### Choice of biaxial strain in the (0001) plane for a set mean nearest-neighbour distance of Mg7Te6Se (R-3m)

This entry seeks the biaxial strain in the (0001) plane at which Mg7Te6Se (R-3m) has a mean nearest-neighbour distance of 2.884 Å. A deviation of 0.002 Å is accepted. The runs use PET-OMat-S+D3(BJ) in UPET. Runs are available only at the following settings: -1.2, 0, +1.2 and +2.4 %.

The search starts at 0 %. The value there is 2.899 Å. It is known that stretching a crystal usually moves its atoms apart. The value reached so far is too high. The next run therefore uses -1.2 %. Its result is 2.883 Å.

This is close enough to the target. No further runs are needed. By interpolation, the value of 2.884 Å lies at about -1.13 %.